This report tracks a search among 12 crystals of four elements for a minimum direct gap of 1.6 eV within 0.2 eV, using LDA in SIESTA, one candidate per run. The mean atomic mass is available for all candidates:

<table>
<tr><th>candidate</th><th>structure</th><th>mean atomic mass (u)</th></tr>
<tr><td>BiSbTeSe2</td><td>R3m</td><td>123</td></tr>
<tr><td>YAl2GaN4</td><td>C2/m</td><td>34</td></tr>
<tr><td>KMgHBr2</td><td>Pmmm</td><td>45</td></tr>
<tr><td>Zr2SiGeO8</td><td>P-4m2</td><td>34</td></tr>
<tr><td>Mg3BeHg3S7</td><td>R3m</td><td>65</td></tr>
<tr><td>AlGaCu2Te4</td><td>I-4</td><td>92</td></tr>
<tr><td>Li2TaNbO6</td><td>R-3</td><td>38</td></tr>
<tr><td>ZnCd3Te3Se</td><td>R3m</td><td>108</td></tr>
<tr><td>ZnCdGeO4</td><td>Imma</td><td>45</td></tr>
<tr><td>MgCd3Se2S2</td><td>Amm2</td><td>73</td></tr>
<tr><td>Ba2ScNbO6</td><td>Fm-3m</td><td>51</td></tr>
<tr><td>MgHgTeSe</td><td>Pmm2</td><td>108</td></tr>
</table>

Among crystals of four elements, a higher mean atomic mass has mostly gone with a smaller minimum direct gap in earlier results, and the choice follows this. Starting with Li2TaNbO6, we obtain a minimum direct gap of 3.0 eV. The result is above the target, so the next candidate has a higher mean atomic mass. Mg3BeHg3S7, at 65 u, gives 0.7 eV. A linear estimate from the last two results places the target near a mean atomic mass of 54 u. The closest remaining candidate is Ba2ScNbO6, at 51 u, which gives 2.6 eV. The search has ended without a match. The results so far and the search rule put the wanted mean atomic mass between 51 u and 65 u, but no untried candidate falls in that range. The closest result came from Mg3BeHg3S7, with 0.7 eV.